We look for a crystal among 14 crystals that contain nitrogen with an energy of the first bright exciton of 2.20 eV, to within 0.07 eV. Each candidate is calculated separately, using HSE06+BSE in VASP. The crystal structures were relaxed beforehand with HSE06, a different method from the one used for these values. Each candidate's mean atomic mass is known in advance. The values are:

| candidate | mean atomic mass (u) |
|---|---|
| ScN (zinc blende) | 29 |
| KN3 (R-3m) | 20 |
| MgCN2 (I-42d) | 16 |
| Li6Br3N (P-3m1) | 30 |
| CaNbNO2 (P4mm) | 36 |
| SbNO (I2_12_12_1) | 51 |
| Li6NCl3 (P-3m1) | 16 |
| SiC2N4 (Pn-3m) | 15 |
| SrNbNO2 (P4mm) | 45 |
| Si5SnN8 (Pm) | 27 |
| ZnCN2 (I-42d) | 26 |
| PNO (I2_12_12_1) | 20 |
| AsNO (I2_12_12_1) | 35 |
| SiC3N4 (Pm) | 15 |

Earlier results for crystals that contain nitrogen show that those with a higher mean atomic mass mostly have a lower energy of the first bright exciton. This guides which candidate to try next.

For the first candidate, KN3, the calculation gives 4.41 eV.

Too high, so we choose a higher mean atomic mass. The next candidate is SrNbNO2 (45 u), which gives 3.10 eV.

Since the value is too high, we pick SbNO, whose mean atomic mass is higher at 51 u. The calculation gives 2.25 eV.

That settles it after three runs: this crystal is the one we were looking for.